The task is to pick out, from 9 crystals of space group C2/m, a crystal whose bulk modulus is 47 GPa within 5 GPa. Each candidate is calculated in turn with PBEsol, using VASP. From earlier calculations, the mean nearest-neighbour distance of each candidate is already known. Here they are:

| candidate | mean nearest-neighbour distance (Å) |
|---|---|
| Y2Si2O7 | 1.7462 |
| Cs2PdPt2S4 | 2.6239 |
| Ba3SrLi4P4 | 2.7901 |
| K4AgAuAs2 | 2.9350 |
| Sc2AlN3 | 2.1333 |
| K4AgAuSb2 | 3.0978 |
| LaAl2Cu3O6 | 1.8958 |
| Mg3ZnSe4 | 2.6808 |
| K4AgAuP2 | 2.8518 |

What helps here is that, for crystals of space group C2/m, earlier results show a larger mean nearest-neighbour distance mostly going with a lower bulk modulus. I picked candidates on that basis.

Starting with K4AgAuAs2, the result was 23 GPa. The value is too low, so the next choice was Ba3SrLi4P4, whose mean nearest-neighbour distance is smaller at 2.7901 Å. It came out at 44 GPa. Since that is close enough to 47 GPa, this crystal is the one the search was meant to find, and the search ends after two runs.